# Finding a target electron affinity among films with (110) faces

In this exercise I search 10 films with (110) faces for an electron affinity of 4.1 eV, within 0.1 eV, calculating one candidate at a time with r2SCAN in GPAW 26.7.0. I took crystal structures that had already been relaxed with PBE. Before starting, I list the band gap of the candidates, which earlier calculations have already provided.

```
candidate       crystal structure                    film  band gap (eV)
CsI(110)                CsCl type                  16.5 Å          4.060
ZrGeTe4(110)               Cmc2_1                  11.5 Å          0.550
BN(110)               zinc blende                  16.6 Å          3.119
NaCl(110)               rock salt                   8.0 Å          5.102
ScAl2GaN4(110)               P4mm                   4.3 Å          1.414
InCuTe2(110)                I-42d                   6.7 Å          0.709
In2SbP(110)                     –  8 Å, Sb at the surface          0.859
LiAgSi4N6(110)                  –  9 Å, Ag at the surface          2.269
Si(110)                      Ia-3         7.1 Å, H-capped          1.326
SiGe(110)             zinc blende         6.0 Å, H-capped          1.788
```

Among films with (110) faces, earlier results show that a larger band gap mostly comes with a smaller electron affinity. So I use the band gap to decide which candidate to try.

The first candidate is Si(110), and its electron affinity comes out as 3.5 eV.

This is too low, so I take a crystal with a smaller band gap next: InCuTe2(110), whose band gap is 0.709 eV. It gives 4.3 eV.

I draw a straight line through the last two points and read off a band gap of about 0.863 eV. Among those left, In2SbP(110) (0.859 eV) is nearest, and I get 3.6 eV.

After three runs, I have not found the crystal I am looking for. The results so far and the rule that guided the search put its band gap between 0.709 eV and 0.859 eV, but none of the candidates I have not yet tried falls in that range. The closest result was for InCuTe2(110), at 4.3 eV.